**A step-by-step search among crystals that contain magnesium for a target effective hole mass**

We have 11 crystals that contain magnesium. We want one with an effective hole mass of 0.618 mₑ, give or take 0.040 mₑ. Each candidate is calculated separately with PBEsol in GPAW 26.7.0. For each candidate, the minimum direct gap has been calculated before. These values are collected below.

```
candidate,structure,minimum direct gap (eV)
LiMgAs,half-Heusler,1.64
MgAg2GeS4,I-4,1.09
Lu2MgTiO6,P4/mmm,2.49
Mg2ZnCdSe4,Cm,1.38
MgZn4CdS6,C2,1.98
MgTiO3,R-3c,2.43
Mg3ZnO4,P3m1,2.14
RbMgSb,P4/nmm,1.15
MgTiO3,R3m,3.22
MgAg2SiTe4,I-4,0.82
Mg3Te2Se,P-3m1,1.47
```

Here is a useful pattern from earlier results. Among crystals that contain magnesium, the effective hole mass is mostly larger when the minimum direct gap is larger. This guides the search.

First we calculate Mg2ZnCdSe4. The result is 0.306 mₑ. This falls short of the target. Next we look for a larger minimum direct gap. We take MgZn4CdS6, whose minimum direct gap is 1.98 eV. It yields 0.395 mₑ. The result is below what we want. We turn to MgTiO3 (R-3c), which has a larger minimum direct gap of 2.43 eV. Its calculation gives 0.637 mₑ. So this crystal matches the target of 0.618 mₑ. We can stop the search now.